Selecting one of the oxygen-doped crystals that contain nitrogen by its change in volume per atom

With MACE-MPA-0+D3(BJ) in MACE 0.3.16, 11 oxygen-doped crystals that contain nitrogen are calculated one at a time until a change in volume per atom within 0.050 % of -0.471 % is found.

The distance to the site's neighbours of each candidate is known from earlier calculations and is listed below.

| candidate | crystal structure | defect | mean distance to neighbours (Å) |
|---|---|---|---|
| Si3N4 | P6_3/m | O-doped, cell of 28 atoms | 1.8051 |
| GaN | zinc blende | O-doped, cell of 32 atoms | 2.0494 |
| Sc5InN6 | P2/m | O-doped, cell of 24 atoms | 2.2761 |
| Sr2BrN | R-3m | O-doped, cell of 28 atoms | 2.6276 |
| Hf3N4 | I-43d | O-doped, cell of 28 atoms | 2.4261 |
| GaIn3N4 | P3m1 | O-doped, cell of 32 atoms | 2.2342 |
| Al3B5N8 | Cm | O-doped, cell of 32 atoms | 1.6265 |
| YGa4InN6 | P3m1 | O-doped, cell of 36 atoms | 2.1481 |
| LiGe2N3 | Cmc2_1 | O-doped, cell of 36 atoms | 1.8814 |
| AlN | wurtzite | O-doped, cell of 48 atoms | 1.9643 |
| ScAlInN3 | P-3m1 | O-doped, cell of 48 atoms | 2.3307 |

Among oxygen-doped crystals that contain nitrogen, earlier calculations indicate that a larger distance to the site's neighbours usually goes with a smaller change in volume per atom, and the search is guided accordingly.

1. The calculation of O-doped Hf3N4, as first candidate, yields 0.209 %.
2. Too high. Moving to a larger distance to the site's neighbours, the search takes O-doped Sr2BrN, whose distance to the site's neighbours is 2.6276 Å, and obtains -0.439 %.

This crystal meets the target of -0.471 %, which concludes the search after two runs.